Target: a mean nearest-neighbour distance of 2.4113 Å (tolerance 0.0007 Å) for PtSi2 (Pnnm), adjusted through the share of Pt replaced by Pd. Method: MACE-MPA-0, MACE 0.3.16. Calculations are available only at 0, 25, 50, 75 and 100 %.

The search starts at 75 %, with a result of 2.4056 Å. As the value is below the target and its dependence on the setting is not yet known, a further run was made at 50 %, yielding 2.4005 Å.

Moving in the opposite direction, to 100 %, gives 2.4108 Å. This meets the target within the tolerance, so the search terminates.